Which of 14 crystals that contain magnesium attains a volume per atom of 12.73 Å³, within a tolerance of 0.70 Å³? Candidates are calculated in turn, at the PET-MAD-S 1.6 level in UPET. The following table lists the known mean atomic mass of all candidates.

<table>
<tr><th>candidate</th><th>structure</th><th>mean atomic mass (u)</th></tr>
<tr><td>Mg4Te3Se</td><td>P3m1</td><td>69.9</td></tr>
<tr><td>MgZrTlIr</td><td>F-43m</td><td>128.0</td></tr>
<tr><td>Mg3Zn5O8</td><td>Pm</td><td>33.0</td></tr>
<tr><td>MgCd2SnO4</td><td>Pmm2</td><td>54.0</td></tr>
<tr><td>SrMgSe2</td><td>R-3m</td><td>67.5</td></tr>
<tr><td>Na4MgTe2BrCl</td><td>I4mm</td><td>54.1</td></tr>
<tr><td>Ca2MgZnPd</td><td>Imm2</td><td>55.3</td></tr>
<tr><td>MgZn2Te3</td><td>Cm</td><td>89.6</td></tr>
<tr><td>MgRu</td><td>WC type</td><td>62.7</td></tr>
<tr><td>Mg2GeSnN4</td><td>Pc</td><td>37.0</td></tr>
<tr><td>MgCdTe2</td><td>R-3m</td><td>98.0</td></tr>
<tr><td>MgCd4Se5</td><td>I-4m2</td><td>86.9</td></tr>
<tr><td>Mg2Sb</td><td>antifluorite</td><td>56.8</td></tr>
<tr><td>MgF2</td><td>fluorite</td><td>20.8</td></tr>
</table>

Earlier results for crystals that contain magnesium show that those with a higher mean atomic mass mostly have a larger volume per atom, and this guides the choice of candidate.

The calculation for MgCd4Se5, the first candidate, yields 28.30 Å³. As the result exceeds the target, the next candidate should have a lower mean atomic mass. Mg3Zn5O8, with 33.0 u, yields 12.32 Å³. As the value lies within the tolerance of the target, this crystal is the one sought, found after two runs.